Band gap of AlGa2As3 (Imm2) as a function of biaxial strain in the (001) plane

Calculations in GPAW with GLLB-SC are used here. They should find the biaxial strain in the (001) plane at which AlGa2As3 (Imm2) reaches a band gap of 1.82 eV, within 0.02 eV. The geometry was not relaxed here. That step used PBEsol beforehand. We may pick from -2, -1, 0, +1 and +2 %. No other setting can be run.

We start at 0 %. The result is 1.73 eV. This falls short of the target. A single point cannot show the way. At −1 %, the second run gives 1.78 eV. By a straight line through the last two points, the target lies at about −1.8 %. The run at −2 %, the nearest setting, gives 1.82 eV. This is within the tolerance. The search ends.